### Selection by formation energy from crystals that contain vanadium

Candidates are taken from 12 crystals that contain vanadium and calculated one by one with VASP 6.6.1 at the PBEsol level, until one has a formation energy within 0.10 eV/atom of −0.55 eV/atom. Each candidate is listed with its known mean atomic mass.

```
candidate     structure  mean atomic mass (u)
Ta2NbVO8             Pm                 52.81
ZrVB2            P4/mmm                 40.95
ZrVSi2             Pmmm                 49.58
La2V2O9            C2/m                 40.28
VTlGeC              R3m                 84.99
Mg4Sc2NbVSb4       C222                 68.17
TaVO4              Cmmm                 49.31
KVTe2               R3m                 86.31
VO2                C2/m                 27.65
Ti2NbVO8           C222                 30.63
Rb2NbVO6          Fm-3m                 41.08
Ti2NbVSi8          Amm2                 38.69
```

Earlier results for crystals that contain vanadium show that those with a higher mean atomic mass mostly have a higher formation energy. This guides the choice of candidates.

First calculated: ZrVB2, with a formation energy of −0.26 eV/atom.

The result exceeds the target. The next choice, Ti2NbVSi8, has a lower mean atomic mass of 38.69 u and gives −0.55 eV/atom.

The crystal sought has been found, after two runs.